The question is which of 12 films that contain silicon has an ionisation energy of 3.26 eV, within 0.08 eV. The ionisation energy is calculated with PBE in the unnamed code, one candidate at a time. Earlier calculations provide the mean nearest-neighbour distance of all candidates, as summarized below.

| candidate | crystal structure | film | mean nearest-neighbour distance (Å) |
|---|---|---|---|
| SiSnC2(11-20) | P6_3mc | 8.4 Å | 1.92 |
| Lu2Si3N4O3(100) | P-42_1m | 3.8 Å | 1.78 |
| TaSi2SnC2(11-20) | P3m1 | 6.2 Å | 2.01 |
| SiGe6C(11-20) | P3m1 | 3.9 Å | 2.21 |
| Si3Ge2SnC2(11-20) | P3m1 | 3.6 Å | 1.98 |
| SiO2(10-10) | P3_121 | 11.6 Å | 1.59 |
| K2SiPbTe4(010) | C2/m | 4.2 Å | 2.87 |
| SnGeSiC(11-20) | R3m | 7.5 Å | 2.06 |
| Si2GeSnC2(11-20) | P3m1 | 7.1 Å | 1.98 |
| FeSiO3(001) | C2/c | 7.5 Å | 1.70 |
| Y2Si2O7(110) | C2/m | 10.8 Å | 1.75 |
| CaSiGe(11-20) | R3m | 9.8 Å | 2.62 |

Among films that contain silicon, a larger mean nearest-neighbour distance mostly goes with a lower ionisation energy, according to earlier results. The search uses this trend to pick the next candidate.

First, FeSiO3(001) is calculated, giving an ionisation energy of 4.77 eV. With the result above the target, the search moves to a larger mean nearest-neighbour distance and takes SiGe6C(11-20) (2.21 Å), which gives 4.63 eV. The next candidate, CaSiGe(11-20), has a larger mean nearest-neighbour distance of 2.62 Å, chosen because the last result was too high. Its result is 3.25 eV. CaSiGe(11-20) meets the target with 3.25 eV, after three runs.